The volume per atom of CdS (zinc blende) is to be brought to 25.62 Å³, within 0.20 Å³, by choosing the share of S replaced by Se. Calculations use PBEsol in VASP 6.6.1. Only the settings 0, 25, 50, 75 and 100 % are available for calculation.

At 0 %, the first run yields 24.80 Å³. A value that is too low at the end of the range leaves only one direction open. This was the case for the first run. The next run used 25 %. The calculation gave 25.63 Å³. The target is met at 25 %, with 25.63 Å³. In total, two runs were made.